Choosing the share of Cl replaced by F that gives NaCl (rock salt) its target volume per atom

Find the share of Cl replaced by F that brings the volume per atom of NaCl (rock salt) to 19.287 Å³ within 0.400 Å³. Calculations use PBEsol in VASP 6.6.1. Calculations can only be run at the following settings: 0, 25, 50, 75 and 100 %.

We start at 75 % and obtain 15.419 Å³.

The result is too low. To find the direction a second run is needed: at 50 % it gives 17.943 Å³.

Linearly, the target would lie at about 37 %. The closest setting available is 25 %. It gives 20.110 Å³.

No setting meets the tolerance. The neighbouring settings 25 % and 50 % give results either side of the target of 19.287 Å³, but neither lies close enough. The nearer is 25 %, with 20.110 Å³, and a straight line between the two results reaches 19.287 Å³ at about 34 %.